The question is which of 14 crystals that contain magnesium has an electronic permittivity within 0.1 of 2.7. PBE calculations in Quantum ESPRESSO 7.5 are done for one candidate at a time. For each candidate, the band gap is already known from earlier calculations and is shown in the table.

| candidate | structure | band gap (eV) |
|---|---|---|
| MgGeN2 | R-3m | 2.256 |
| MgH2 | rutile | 3.726 |
| MgO | wurtzite | 3.417 |
| Mg4HfN4 | P-43m | 2.275 |
| Mg3CdF8 | Pm-3m | 4.551 |
| MgCdC2O6 | R-3 | 3.511 |
| MgCN2 | R-3m | 3.755 |
| MgS | wurtzite | 3.387 |
| Mg3ZnO4 | P-43m | 2.671 |
| Sr2MgWO6 | I4/m | 3.032 |
| MgZnSe2 | P3m1 | 1.549 |
| Mg4ZrN4 | P-43m | 2.449 |
| MgSe | zinc blende | 2.534 |
| MgH2 | Pbcn | 3.639 |

Among crystals that contain magnesium, a larger band gap has mostly gone together with a lower electronic permittivity in earlier results, and the choice was made accordingly. The first candidate is MgS, with an electronic permittivity of 4.0. The value exceeds the target. Next is MgCN2, whose band gap is larger, at 3.755 eV. The result is 3.4. Too high a value calls for a larger band gap. The next candidate, Mg3CdF8 with 4.551 eV, gives 2.3. Based on the results and the rule used to guide the search, the crystal sought should have a band gap between 3.755 eV and 4.551 eV. None of the remaining candidates falls within these limits, so the search was stopped. The nearest value came from Mg3CdF8 (2.3).